**Target minimum optical phonon frequency for Ga2O3 (R-3c): search over the biaxial strain in the (0001) plane**

At which biaxial strain in the (0001) plane does the minimum optical phonon frequency of Ga2O3 (R-3c) reach 164.74 cm⁻¹, within 0.70 cm⁻¹? We answer this with r2SCAN calculations in the unnamed plane-wave code. Runs are possible only at -2.4, -1.2, 0, +1.2 and +2.4 %.

At +1.2 %, the first run gives 153.87 cm⁻¹. The value is below the target. To find the direction, we run at -1.2 % and get 161.15 cm⁻¹. Drawing a straight line through the last two results gives about -2.4 %. At -2.4 %, the nearest setting, the result is 164.29 cm⁻¹. This value is within the tolerance of the target. The search took three runs in total.